# Adjusting biaxial strain in the (100) plane to reach a chosen minimum direct gap for BaZrS3 (Pnma)

For BaZrS3 (Pnma), at which biaxial strain in the (100) plane does the minimum direct gap come to 0.68 eV within 0.01 eV? This is settled by PBEsol calculations in the unnamed code. Only 0, +1, +2 and +3 % are on offer as run settings.

We begin at 0 %, which gives 0.59 eV.

As the opening run used the end-most setting and the result was too low, the search can only go one way from here. +2 % gave 0.68 eV. That is near enough to 0.68 eV. Search finished after two runs.